This section searches for the biaxial strain in the (0001) plane at which LiTa2AgO6 (R32) has a minimum direct gap of 1.94 eV, within 0.01 eV. The runs use PBEsol in Quantum ESPRESSO. Results are available for -1.5, 0, +1.5 and +3 %, and nowhere in between.

Starting at 0 % gives a value of 1.98 eV. The value is above the target. With only one run, the direction is not yet known, so +3 % is tried next and gives 2.05 eV. A straight line through the last two runs reaches the target at about -1.7 %. The nearest available setting is -1.5 %, which gives 1.94 eV. That result is close enough to 1.94 eV, and the search stops after three runs.